Among 11 point defects in crystals that contain antimony, the task is to find a crystal whose substitution energy is 3.256 eV to within 0.060 eV. The substitution energy is calculated with SevenNet-0+D3(BJ), in SevenNet, candidate by candidate. The table sets out the distance to the site's neighbours of every candidate, as known from earlier calculations.

```
candidate     crystal structure                            defect  mean distance to neighbours (Å)
Sb4Se3S3                     Pm        As-doped, cell of 40 atoms                             2.72
Al6Sb2As3P                   Cm        Ge-doped, cell of 24 atoms                             2.45
Sb2TeSe2                    R3m         S-doped, cell of 35 atoms                             2.92
Bi2Sb2Te3Se3                  –  I-doped, sheet, cell of 20 atoms                             3.29
Bi3SbTe5Se                   P1        Pb-doped, cell of 30 atoms                             3.16
SbSeI                    P2_1/c         S-doped, cell of 36 atoms                             2.55
Ga4SbAs2P                  P3m1         C-doped, cell of 32 atoms                             2.10
Al4Ga4Sb5As3                 Cm        Te-doped, cell of 32 atoms                             2.70
In6SbAs5                   P3m1        Ge-doped, cell of 36 atoms                             2.60
Bi3SbTe3Se3                  Cm        Pb-doped, cell of 30 atoms                             3.13
BiSb3Te4S2                  R3m        Se-doped, cell of 30 atoms                             2.90
```

Earlier results suggest that, within point defects in crystals that contain antimony, the substitution energy is mostly lower where the distance to the site's neighbours is larger. This informs the next choice.

1. A first calculation, for I-doped Bi2Sb2Te3Se3, gives -0.628 eV.
2. As the value is below the target, C-doped Ga4SbAs2P is chosen next for its smaller distance to the site's neighbours of 2.10 Å. It yields 3.246 eV.

That matches the target of 3.256 eV within the tolerance, so this is the crystal looked for, found after two runs.